Finding the strain along [11-20] under uniaxial stress that gives SiGe2 (P3m1) a target density

At which strain along [11-20] under uniaxial stress does the density of SiGe2 (P3m1) reach 4.443 g/cm³, within 0.005 g/cm³? We answer this with PET-OMAD-S calculations in UPET. Keep in mind that runs are possible only at -2, -1, 0, +1 and +2 %.

Our first calculation is at +2 %. It gives 4.373 g/cm³. The value so far is too low. Since stretching a crystal usually lowers its density, the next run uses +1 %, which gives 4.394 g/cm³.

From the last two runs, a straight line suggests −1.3 %. We take the nearest available setting, −1 %, and obtain 4.444 g/cm³. With 4.444 g/cm³ at −1 %, we are within range of 4.443 g/cm³, and the search ends after three runs.

Here are the runs from this section once more, in the order in which they were done.

<table>
<tr><th>strain (%)</th><th>density (g/cm³)</th></tr>
<tr><td>2</td><td>4.373</td></tr>
<tr><td>1</td><td>4.394</td></tr>
<tr><td>−1</td><td>4.444</td></tr>
</table>